To find the strain along [11-20] under uniaxial stress at which Hf2Se3S (P3m1) has a volume per atom of 23.888 Å³, within 0.030 Å³, a series of PBE+D3(BJ) calculations was run in GPAW 26.7.0. Only the settings -1.2, 0, +1.2 and +2.4 % were available for the runs.

At 0 %, the first calculation gives a value of 23.526 Å³.

At this point the result is too low. It is known that stretching a crystal usually gives it more volume. This points the search toward +2.4 %, where the value is 23.875 Å³.

This is within the tolerance of the target, so the search ends here.